I looked for the biaxial strain in the (100) plane at which the strain normal to the plane of RbYCdN2 (P222) hits −0.252 % (tolerance 0.030 %), using PBEsol in VASP. Runs are only available at -2.4, -1.2, +1.2 and +2.4 %.

I started at +1.2 % and got −0.145 %. So far the result is too high. Because a crystal that is stretched in a plane usually gets thinner across it, the setting moves to +2.4 %, which gives −0.262 %. Close enough to −0.252 %, so that ends the search after two runs. Interpolated, the exact value −0.252 % falls at about +2.30 %.